For SiC (R3m), we search for the biaxial strain in the (11-20) plane at which the in-plane stress equals -11.19 GPa within 1.00 GPa. All runs use PBEsol in the unnamed code. Only -2, -1, +1 and +2 % are available as settings for the runs.

The first run, at +2 %, gives 10.39 GPa. The current result is too high. We use the fact that more stretching needs more tensile stress and choose +1 % as the next setting. This run gives 5.34 GPa. A linear estimate puts the target at about -2.3 %. The closest available setting is -2 %, which yields -11.42 GPa. This matches the target -11.19 GPa within the tolerance, so no further run is needed. The search uses three runs.